Which of 12 single layers had an ionisation energy of 7.0 eV, within 0.1 eV? To find out, we calculated the ionisation energy of one candidate at a time, using HSE06@PBE in GPAW 26.7.0. Before these calculations, the crystal structures had been relaxed with LDA. Earlier calculations had given us the band gap for each candidate. The table below lists them.

```
candidate   band gap (eV)
SnBi2Te4            0.914
WS2                 2.559
PtS2                2.633
HfSeS               1.424
Mg4I5Br3            4.725
ZrHfBr2N2           3.017
SnTe                0.757
PbTe                1.449
HfS2                2.045
BiSb3S6             1.231
GeTe                0.862
GeBi2Te2S2          0.580
```

From earlier results we knew that, for single layers, the ionisation energy mostly rose with the band gap. So when we needed a higher ionisation energy, we looked at candidates with a larger band gap.

As the first candidate we took GeBi2Te2S2. The result was 5.2 eV.

Too low. We moved to a crystal with a larger band gap and chose WS2, at 2.559 eV. Its result was 5.9 eV.

Since the value was too low, the next candidate needed a larger band gap. We took ZrHfBr2N2 (3.017 eV), which gave 6.8 eV.

We were below the target. Following the rule of thumb, we tried Mg4I5Br3, whose band gap of 4.725 eV is larger. The result was 6.9 eV.

The value lay within the tolerance, so this crystal was the one, and the search was complete after four runs.